Using SevenNet with SevenNet-l3i5, a series of runs for ZnGeAs2 (I-42d) was made to locate the biaxial strain in the (001) plane that gives a volume per atom of 24.338 Å³ to within 0.040 Å³. Only the settings 0, +1.5, +3 and +4.5 % were accessible in the calculations.

At 0 %, the initial value is 23.569 Å³. Given that stretching a crystal usually gives it more volume, and that the value so far is too low, the next setting is +1.5 %. It gives 23.840 Å³.

From a straight line through the two most recent results, the target should be met at roughly +4.3 %. At +4.5 %, the nearest available setting, the result is 24.334 Å³. This lies within the tolerance, so the search ends here.